Which of these 14 crystals of space group P6_3/mmc has a maximum zone-centre phonon frequency without LO shift of 198 cm⁻¹? We accept anything within 20 cm⁻¹ and check candidates one by one with PET-MAD-S 1.6 calculations in UPET. The table below lists the volume per atom for each candidate, taken from earlier calculations.

| candidate | volume per atom (Å³) |
|---|---|
| Ti3Al | 16.7 |
| Li2MgCd | 21.0 |
| Pd2Pb | 19.0 |
| AlW2N | 12.6 |
| MgReN2 | 9.5 |
| ZrBeSi | 14.5 |
| Ta2CS | 13.7 |
| CuAu2Sn3 | 21.5 |
| NaAgAs | 19.1 |
| Ti2SnC | 15.0 |
| LiAuTe | 24.0 |
| RbCl | 44.6 |
| HfV4C3 | 11.2 |
| HfNbN2 | 11.2 |

To choose the next candidate, we lean on earlier results for crystals of space group P6_3/mmc, which show that those with a larger volume per atom mostly have a lower maximum zone-centre phonon frequency without LO shift.

First up is AlW2N, with a maximum zone-centre phonon frequency without LO shift of 599 cm⁻¹. The result exceeds the target, so a larger volume per atom is needed. LiAuTe has 24.0 Å³ and gives 201 cm⁻¹. This is the one, so we stop the search here.